We search 12 crystals of space group Ima2 that contain oxygen for a minimum direct gap of 0.92 eV. The tolerance is 0.10 eV. Candidates are calculated one after the other with PBEsol in VASP.

For each candidate, the mean nearest-neighbour distance is known from earlier calculations. The values are as follows.

```
candidate	mean nearest-neighbour distance (Å)
MgZn2HgO4	1.99
MgZn2GeO4	1.98
TiSiO4	1.68
Sr2In2O5	2.16
SiGeO4	1.65
SiO2	1.62
MgZnO2	1.97
In2Pb2O5	2.17
GeO2	1.75
NbAgSO2	2.07
Ca2In2O5	2.12
ZrSiO4	1.73
```

Among crystals of space group Ima2 that contain oxygen, those with a larger mean nearest-neighbour distance mostly have a smaller minimum direct gap, according to earlier results. The search uses this trend.

1. First, MgZnO2: the minimum direct gap is 1.74 eV.
2. This is too high, so a crystal with a larger mean nearest-neighbour distance is next: NbAgSO2, with 2.07 Å. It gives 1.07 eV.
3. A straight line gives about 2.09 Å for the mean nearest-neighbour distance. Among the remaining crystals, Ca2In2O5 (2.12 Å) is nearest. The result is 1.00 eV.

This is the crystal sought. In total, three runs were made.